Setting the mean nearest-neighbour distance of InAs (zinc blende) through the strain along [001] under uniaxial stress

For InAs (zinc blende), we look for the strain along [001] under uniaxial stress giving a mean nearest-neighbour distance of 2.641 Å, accepting results within 0.001 Å. The calculations use PBEsol in ABINIT 10.8.3. Runs are possible at -2, -1, 0, +1 and +2 % and at no other setting.

We start at 0 %, which gives 2.638 Å. At this point the result is too low. It is known that stretching a crystal usually moves its atoms apart, so the search moves to +1 %, obtaining 2.640 Å. This lies within the tolerance, so the search ends.